## Locating a prescribed formation energy among crystals of space group R32

The aim of this search is to find which of 13 crystals of space group R32 has a formation energy of −1.0791 eV/atom, within 0.1000 eV/atom. The formation energy is calculated for one candidate at a time with LDA in SIESTA 5.4.2. The table below records the mean nearest-neighbour distance of the candidates, taken from earlier calculations.

```
candidate  mean nearest-neighbour distance (Å)
SnSb5                                   3.1801
YInO3                                   2.1667
SrSc2B2O7                               1.5907
AlGaS3                                  2.3690
BaSc2B2O7                               1.6070
Sc2PbB2O7                               1.5950
YAl5N6                                  1.9173
VW2N3                                   2.1157
YAlO3                                   1.9917
CdSnO3                                  2.1105
Mo3P2C                                  2.3243
VMo2N3                                  2.1059
AlInO3                                  1.9586
```

For crystals of space group R32, a larger mean nearest-neighbour distance has mostly been accompanied by a higher formation energy in earlier results. This relation is used to direct the search.

1. The search started from AlInO3, for which the calculated formation energy is −2.6197 eV/atom.
2. As the value is too low, the search moved to a larger mean nearest-neighbour distance, taking AlGaS3 (2.3690 Å). The outcome was −1.0887 eV/atom.

AlGaS3 meets the target with −1.0887 eV/atom, after two runs.